Finding a crystal with a required volume per atom among crystals that contain hydrogen

This section shows how to search a set of 9 crystals that contain hydrogen for a volume per atom of 20.452 Å³, within 0.400 Å³. The volume per atom of each candidate is calculated in turn with PBEsol in VASP. We already know the mean atomic mass of all candidates. It is listed below.

```
candidate           mean atomic mass (u)
GaBiTe2H2 (Pmm2)                    89.3
YInAg2H8 (I-4)                      35.6
YScAg2H8 (I-4)                      29.8
InBiH6 (P4/mmm)                     41.2
GaSnPbH (P3m1)                      99.2
KHF2 (I4/mcm)                       19.5
GeH (P4_2/mmc)                      36.8
Na2ZnHgH6 (Fm-3m)                   31.8
BaGaBH2O3 (P6_3/m)                  33.5
```

For crystals that contain hydrogen, earlier results suggest a simple rule: where the mean atomic mass is higher, the volume per atom is mostly larger as well. We let this rule guide the search.

Our starting candidate is YInAg2H8, whose volume per atom is found to be 10.422 Å³. This is too low, so we next choose a crystal with a higher mean atomic mass: GaSnPbH, whose mean atomic mass is 99.2 u. It gives 20.473 Å³. Since the value lies within the tolerance, this is the crystal we set out to find. In total the search required two runs.